This section determines the strain along [100] under uniaxial stress at which Al4CuRu (C2/m) has a transverse strain of -1.07 %, within 0.10 %, using r2SCAN in VASP. Only the following settings are available for the runs: -3, -1.5, +1.5 and +3 %.

Starting at +1.5 %, the calculation yields -0.51 %.

So far the value is too high. Since a crystal that is stretched in one direction usually shrinks across it, the next setting lies on the side that corrects this, and +3 % gives -1.03 %. Since the result falls within the tolerance of the target, the search ends.